Finding the strain along [010] under uniaxial stress that gives TiNbSi2 (Immm) a chosen mean nearest-neighbour distance

Using PBEsol in the unnamed code, we search for the strain along [010] under uniaxial stress that gives TiNbSi2 (Immm) a mean nearest-neighbour distance of 2.5823 Å, within 0.0010 Å. The choice is limited to -3.6, -2.4, -1.2 and 0 %, because runs were possible only at these settings.

The first run, at -1.2 %, gives 2.5740 Å. Too low so far, and with only one run the direction is not known. A second run at 0 % gives 2.5663 Å. From a straight line through the last two runs, the target should be reached near -2.5 %. The run at -2.4 %, the nearest available setting, gives 2.5829 Å. With 2.5829 Å at -2.4 %, the target is met after three runs.

The complete set of runs, in the order in which they were made, is shown in the table below.

```
strain (%)  mean nearest-neighbour distance (Å)
-1.2                                     2.5740
0                                        2.5663
-2.4                                     2.5829
```